Searching crystals that contain nitrogen for a given effective hole mass

The effective hole mass is to be 1.120 mₑ, within 0.070 mₑ, for one of 13 crystals that contain nitrogen. Candidates are calculated singly with r2SCAN, using VASP. Structural relaxation had been carried out beforehand with LDA.

Earlier calculations give the band gap of each candidate, listed below.

```
candidate   structure  band gap (eV)
AlIn3B2N6        P31m            1.3
LuScAlN3         Imm2            0.7
YSc2AlN4         Pmmm            0.6
Si2N2O         Cmc2_1            5.7
YScAlN3          Imm2            0.9
HfSi4GeN8         R3m            2.1
YScAl2N4         P2/m            1.0
La2Sc2InN5       C2/m            0.7
HfGe5N8           I-4            2.2
Ge4SN4O            Cm            3.2
Ge2N2O         Cmc2_1            3.4
YSc3InN5           Cm            1.1
YGaBiN3          P3m1            0.8
```

We are guided by earlier results for crystals that contain nitrogen: where the band gap is larger, the effective hole mass is mostly larger as well.

Candidate 1 is Ge2N2O, with an effective hole mass of 1.488 mₑ. The result is too high, so a crystal with a smaller band gap comes next: HfSi4GeN8, with a band gap of 2.1 eV. It gives 0.658 mₑ. Linearly, the target corresponds to a band gap of about 2.8 eV. Among the remaining crystals, Ge4SN4O, with 3.2 eV, is nearest. It gives 2.101 mₑ. A linear estimate from the last two results gives a band gap of roughly 2.5 eV. The closest remaining candidate is HfGe5N8, at 2.2 eV, which gives 1.095 mₑ. That is close enough to the target, so this crystal is the answer.